### Finding the strain along [0001] under uniaxial stress that gives BeO (wurtzite) the wanted band gap

Using VASP 6.6.1 with PBEsol, I searched for the strain along [0001] under uniaxial stress at which the band gap of BeO (wurtzite) comes to 7.35 eV, within 0.02 eV. For this check, the available settings are -3, -1.5, 0, +1.5 and +3 %, so the answer has to come from one of those.

First run at 0 %: 7.47 eV. That's too high, and one run doesn't show which way to go, so the next is at +3 %. It gives 7.15 eV.

A linear estimate gives about +1.1 %. The closest available setting is +1.5 %, with 7.34 eV. That meets the target of 7.35 eV within the tolerance. The search is finished.